At which biaxial strain in the (0001) plane does the density of Sn2TeS3 (P3m1) reach 5.276 g/cm³, within 0.010 g/cm³? You answer this with PBE+D3(BJ) calculations in VASP 6.6.1. For this task, you pick your runs from -2.4, -1.2, 0, +1.2 and +2.4 % and from nothing else.

At 0 %, the first calculation yields 5.206 g/cm³. So far the result is too low. We know that stretching a crystal usually lowers its density. This tells us which side to search, and the next run uses −2.4 %, which gives 5.347 g/cm³. From a linear estimate, the target lies at about −1.2 %. You run the nearest setting, −1.2 %, which gives 5.277 g/cm³. That meets the target within the tolerance. The search ends here, after three runs.